The formation energy of crystals that contain hafnium and the choice of a suitable crystal

Using r2SCAN in the unnamed plane-wave code, the formation energy is calculated for one candidate after another, in order to find which of 11 crystals that contain hafnium reaches -0.933 eV/atom within 0.100 eV/atom.

The candidates are listed below together with their known mean atomic mass.

```
candidate  structure  mean atomic mass (u)
Ce3HfO8       P4/mmm                 60.57
HfZn2Ga       P4/mmm                 94.74
Zr3HfO8         Pmmm                 48.35
HfAlCoRh        P4mm                 91.83
Hf2Si         I4/mcm                128.35
SrHfO3        I4/mcm                 62.82
Hf2GeN4        I-42d                 69.38
HfS2          Pca2_1                 80.87
LaHfN2          R-3m                 86.35
HfSnO4        I4_1/a                 60.20
HfTiAsC       P4/mmm                 78.32
```

Since earlier results for crystals that contain hafnium show that a higher mean atomic mass mostly accompanies a higher formation energy, this relation serves as a guide in choosing among the candidates.

The first crystal calculated is Zr3HfO8, with a result of -3.698 eV/atom.

As the value falls short of the target, the next candidate should have a higher mean atomic mass. This is HfZn2Ga, at 94.74 u, which gives -0.381 eV/atom.

The last two results, joined by a straight line, point to a mean atomic mass of about 87.02 u. The nearest candidate left is LaHfN2 (86.35 u), which gives -1.779 eV/atom.

The last two results suggest, by a linear estimate, a mean atomic mass of about 91.43 u. HfAlCoRh is closest among those left, at 91.83 u. It yields -0.686 eV/atom.

Since the required mean atomic mass should lie between 86.35 u and 91.83 u, as the results and the guiding rule indicate, and since no untried candidate has a mean atomic mass in that interval, the search closes without a result. The closest value found was HfAlCoRh's, -0.686 eV/atom.